Tuning the minimum direct gap of WSeS (P-3m1) by number of layers

The minimum direct gap of WSeS (P-3m1) should reach 1.670 eV within 0.001 eV. The number of layers is varied to find the point. Method: LDA, program: GPAW 26.7.0. Geometry relaxation was done separately, using r2SCAN+D3(BJ). The available settings are 1, 2, 3 and 4 layers. No others can be run.

First setting 1 layer. The value comes out as 1.754 eV.

Run one was at an extreme setting. The value was above the target. Only one direction is left to search. 3 layers was tried next. Result: 1.671 eV. The value is within the tolerance. The target was 1.670 eV. Runs made: two runs.